Question for this entry: at which share of Au replaced by Pd does the lattice parameter a of Au (fcc) come to 4.0562 Å (within 0.0100 Å)? I answer it with PBEsol runs in Quantum ESPRESSO. For this, I am restricted to runs at 0, 12.5, 62.5, 75 and 100 %.

I started at 62.5 % and got 3.9533 Å. Too low. With a single point I cannot tell the direction, so I tried 75 % as well and got 3.9284 Å. A straight line through the last two runs reaches the target at about 11 %. The nearest setting available is 12.5 %, which gives 4.0512 Å. That matches 4.0562 Å within tolerance. Done.